## Reaching a target electron affinity in Cd4Se3S (Cm) by varying the thickness of a film with (010) faces

Which thickness of a film with (010) faces gives Cd4Se3S (Cm) an electron affinity of 3.81 eV, within 0.03 eV? We find out by calculation with PBE in GPAW. Only the settings 4.3, 6.5, 8.7 and 10.8 Å are open to us.

The search starts at 6.5 Å, which gives 4.13 eV. We are above the target. To learn the direction, a second run is needed. At 8.7 Å it gives 4.32 eV. The last step made things worse. Going to 4.3 Å instead, on the other side, gives 3.80 eV. This falls within the tolerance. No further runs are needed.